**NaRhO2 (R-3m): determination of the share of Na replaced by Li required for a specified Debye temperature**

We require the share of Na replaced by Li that brings the Debye temperature of NaRhO2 (R-3m) to 472.15 K (tolerance 3.00 K). Runs were made with UPET at the PET-OMAD-S level. Only the settings 0, 33.3, 66.7 and 100 % are available for calculation.

At 100 % the result is 438.10 K. Because the first setting was at the edge of the range and its value was too low, the remaining settings all lie in one direction. 33.3 % follows and returns 479.18 K.

The results at 33.3 % and 100 % straddle the target. A run at 66.7 %, in between, gives 472.63 K. This is within tolerance of the target, so the search ends after three runs.

For reference, all runs are tabulated below in chronological order.

```
share replaced (%)  elastic Debye temperature (K)
100                                        438.10
33.3                                       479.18
66.7                                       472.63
```